## Determination of the pressure that yields a prescribed lattice parameter c in NaYAg5Ir5 (Cmm2)

The pressure at which the lattice parameter c of NaYAg5Ir5 (Cmm2) reaches 8.731 Å, within 0.010 Å, is sought here by calculations with MACE-MPA-0 in MACE 0.3.16. The settings considered here are restricted to 0, 3, 6, 9 and 12 GPa.

At 0 GPa, a value of 8.941 Å is obtained. It is known that pressure usually shortens the lattice parameters. With the current value too high, the calculation was therefore repeated at 6 GPa, which yielded 8.785 Å. From a straight line through the two most recent results, the target is expected at about 8.1 GPa. The run is made at 9 GPa, the nearest available setting, and gives 8.729 Å. The target is thus reached within the tolerance, and the search was completed after three runs.